Using VASP with PBEsol, we calculate the Grüneisen parameter of 9 crystals that contain palladium, one at a time, until one reaches 2.50 within 0.05. Earlier calculations provide the following bulk moduli for the candidates.

```
candidate              bulk modulus (GPa)
YPd2Si2 (I4/mmm)                      145
MgPdSb (half-Heusler)                  90
BaPd2P2 (I4/mmm)                      109
AuPd (P4/mmm)                         190
Li2GaPd (F-43m)                        77
LaPd (Cmcm)                            75
CaPd2P2 (I4/mmm)                      128
LuPd2Sn (Heusler)                     133
ScPdSb (half-Heusler)                 112
```

In earlier results for crystals that contain palladium, candidates with a higher bulk modulus were mostly those with a larger Grüneisen parameter. This informs which one we try next.

MgPdSb comes first, and its Grüneisen parameter is 1.78.

Since the value falls short, we try YPd2Si2, whose bulk modulus is higher at 145 GPa. It gives 1.96.

The value is too low, and AuPd, having a higher bulk modulus of 190 GPa, is therefore examined. It gives 2.49.

This is the crystal we were after, which completes the search.